Among 8 crystals of space group P6/mmm, which one has a maximum zone-centre phonon frequency without LO shift of 172.2 cm⁻¹ (within 10.0 cm⁻¹)? We compute candidates singly with r2SCAN in GPAW 26.7.0.

From earlier calculations we already know the volume per atom of every candidate. The table collects these values.

```
candidate,volume per atom (Å³)
LaCu2,20.732
Li2Pd,13.912
LaHg2,26.762
NbB2,9.219
LaAu2,24.514
BaGa5,22.566
LaAg2,24.772
Ta,18.513
```

We let earlier results guide the choice: for crystals of space group P6/mmm, the maximum zone-centre phonon frequency without LO shift is mostly lower where the volume per atom is larger. First we compute NbB2 and find a maximum zone-centre phonon frequency without LO shift of 800.0 cm⁻¹. The result exceeds the target. Next comes LaAg2, whose volume per atom is larger at 24.772 Å³, and it yields 150.9 cm⁻¹. A linear estimate from the last two results suggests a volume per atom of roughly 24.262 Å³. The closest remaining candidate is LaAu2 (24.514 Å³), which yields 135.0 cm⁻¹. This result for LaAu2 departs from the target despite its volume per atom, so the rule of thumb has limits. The search goes on. We need a smaller volume per atom and take BaGa5, with 22.566 Å³. It returns 168.5 cm⁻¹. With this the target 172.2 cm⁻¹ is reached, and this crystal is our answer. The search uses four runs.